Finding the biaxial strain in the (001) plane that gives SiGeO4 (P-42_1m) the wanted minimum direct gap

The question for SiGeO4 (P-42_1m) is at which biaxial strain in the (001) plane its minimum direct gap reaches 3.99 eV, within 0.01 eV. I am answering it with r2SCAN calculations in VASP 6.6.1. I can only run calculations at the following settings: -0.8, 0, +0.8 and +1.6 %.

My first calculation was at 0 %. The result is 3.89 eV.
The result lies below the target. To find out which way to go, I added a run at +1.6 %, with a result of 3.71 eV.
A straight line through the last two runs reaches the target at about −0.89 %. The nearest available setting is −0.8 %, which gives 3.99 eV.
Since this is within the tolerance, no further runs were needed.